Our candidates are 13 films with (010) faces that contain oxygen. The goal is an electron affinity of 4.247 eV, within 0.100 eV. Each calculation uses PBEsol in VASP and covers one crystal. First, the band gap of every candidate. Earlier calculations give these values:

```json
[
  {"candidate": "ZrSi3O8(010)", "crystal structure": "Cmmm", "film": "9.5 Å", "band gap (eV)": 2.232},
  {"candidate": "Ga2SiGeO7(010)", "crystal structure": "Cm", "film": "4.1 Å", "band gap (eV)": 1.794},
  {"candidate": "Mg4ZnO5(010)", "crystal structure": "Immm", "film": "6.3 Å", "band gap (eV)": 2.681},
  {"candidate": "In2CuAuO4(010)", "crystal structure": "C2/m", "film": "5.0 Å", "band gap (eV)": 0.262},
  {"candidate": "SrSnO2(010)", "crystal structure": "P2_1/m", "film": "4.4 Å", "band gap (eV)": 2.115},
  {"candidate": "TaInO4(010)", "crystal structure": "P2/c", "film": "17.4 Å", "band gap (eV)": 3.141},
  {"candidate": "AlAsN2O(010)", "crystal structure": "Cc", "film": "11.6 Å", "band gap (eV)": 2.179},
  {"candidate": "MgZnO2(010)", "crystal structure": "Pmmn", "film": "6.4 Å", "band gap (eV)": 2.177},
  {"candidate": "NaNO2(010)", "crystal structure": "Imm2", "film": "10.8 Å", "band gap (eV)": 1.970},
  {"candidate": "Cs2BrClO6(010)", "crystal structure": "Cm", "film": "6.4 Å", "band gap (eV)": 4.421},
  {"candidate": "CaCdS2O8(010)", "crystal structure": "Amm2", "film": "10.4 Å", "band gap (eV)": 3.620},
  {"candidate": "Li4TaAlO6(010)", "crystal structure": "Amm2", "film": "15.5 Å", "band gap (eV)": 3.162},
  {"candidate": "LiLa2TaO6(010)", "crystal structure": "P2_1/c", "film": "8.6 Å", "band gap (eV)": 3.423}
]
```

We can lean on earlier results for films with (010) faces that contain oxygen. In those, crystals with a larger band gap mostly had a smaller electron affinity. The choice follows this trend. Our first calculation is for In2CuAuO4(010). It gives 4.398 eV. Too high. The next candidate should have a larger band gap. We choose Ga2SiGeO7(010), whose band gap is 1.794 eV, and get 4.612 eV. Ga2SiGeO7(010) moved us away from the target. The band gap alone does not decide the result. The search continues. We are above the target. So we look for a larger band gap. SrSnO2(010), at 2.115 eV, gives 2.347 eV. Using a straight line through the last two results, we aim for a band gap near 1.846 eV. The best match left is NaNO2(010), at 1.970 eV. It gives 4.303 eV. The search is over after four runs: this crystal is the one we were looking for.